**Finding the pressure that gives In2SeS (P3m1) a chosen band gap**

Here we search for one setting. What pressure brings the band gap of In2SeS (P3m1) to 0.537 eV? We accept any result within 0.020 eV. The runs use GPAW 26.7.0 with local orbitals with PBE+D3(BJ). We can only run the calculation at a fixed set of settings. These are 0, 1.5, 3 and 6 GPa.

We begin with a run at 0 GPa. It returns 0.494 eV. The first run sat at the edge of the available settings. Its result was too low, so every remaining candidate lies on one side. We try 3 GPa and get 0.631 eV. Fit a straight line to the last two points. The target falls at roughly 0.9 GPa. So we run at 1.5 GPa, the nearest setting. We get 0.540 eV. This is close enough. At 1.5 GPa we get 0.540 eV, which meets the target. We needed three runs.

Here is the full list of runs. The order is the order of calculation.

| pressure (GPa) | band gap (eV) |
|---|---|
| 0 | 0.494 |
| 3 | 0.631 |
| 1.5 | 0.540 |